At which biaxial strain in the (0001) plane does the band gap of SiC (wurtzite) come to 2.95 eV, within 0.02 eV? Calculations with HSE06@PBE in GPAW 26.7.0 answer this. A separate method, PBEsol, supplies the relaxed crystal structures used here. Only the settings -2, -1, 0, +1 and +2 % are available for this search.

At 0 %, the first calculation gives 3.20 eV.

The result lies above the target. A second run at +2 % shows the direction and gives 3.34 eV.

That step led away from the target, so the search turns to -2 % and obtains 2.94 eV.

This meets the target of 2.95 eV within the tolerance, so no further run follows.